Which of 13 crystals of space group P2_1/m has a minimum direct gap of 0.65 eV, within 0.10 eV? Candidates are calculated one at a time with LDA using CP2K. For reference, the table gives the volume per atom of all candidates. The numbers are from earlier calculations.

```
candidate  volume per atom (Å³)
Ge2SiN4                    11.3
Mo2SeS3                    17.7
ZrTiSe4                    20.7
SiGeSn2                    26.5
In2SeS                     23.6
Mo2Te3Se                   23.7
ZrTiO4                     10.4
SiGe                       20.6
V2O5                       10.8
ZrTiS4                     17.8
Ag3SiP7                    17.9
ScSbTe2Se                  28.4
Y2O3                       13.0
```

Earlier results for crystals of space group P2_1/m show a trend. Those with a larger volume per atom mostly have a smaller minimum direct gap. This trend guides the choice of candidates.

The first crystal tried is Ge2SiN4, with a minimum direct gap of 3.56 eV. This is too high. So a crystal with a larger volume per atom is next: ScSbTe2Se, with 28.4 Å³. It gives 0.73 eV. The result is within the tolerance of the target. This crystal is the answer, found after two runs.